**Searching crystals that contain vanadium for a wanted transverse speed of sound**

The aim here is to find, among 11 crystals that contain vanadium, one with a transverse speed of sound of 3.9 km/s to within 0.1 km/s. Each candidate is calculated in turn using PBE in the unnamed plane-wave code.

Below we list the mean atomic mass, which is already available for all candidates.

| candidate | mean atomic mass (u) |
|---|---|
| ZrVSi2 (Pmmm) | 49.58 |
| V3Bi3N8 (Pm) | 63.70 |
| NbVW2 (C2/m) | 127.88 |
| VCo2Si (Heusler) | 49.22 |
| NbVW2 (Cm) | 127.88 |
| Ti3VO8 (Cm) | 26.88 |
| VN (WC type) | 32.47 |
| YVO3 (cubic perovskite) | 37.57 |
| V2Cd2O7 (C2/m) | 39.88 |
| VRuSb (half-Heusler) | 91.26 |
| V2In4O7 (P-3m1) | 51.78 |

Earlier results for crystals that contain vanadium show that those with a higher mean atomic mass mostly have a lower transverse speed of sound, which helps guide the choice here. Starting with VCo2Si, the calculation gives 3.6 km/s. Too low, so a lower mean atomic mass is called for. The next choice is YVO3, at 37.57 u, and it yields 3.0 km/s. Here the trend fails: YVO3 lands further from the target, so factors other than the mean atomic mass must play a part. The search goes on. Since the result is below the target, the next candidate should have a lower mean atomic mass. We pick Ti3VO8 (26.88 u), which gives 3.9 km/s. This is the crystal we were looking for, so the search stops here.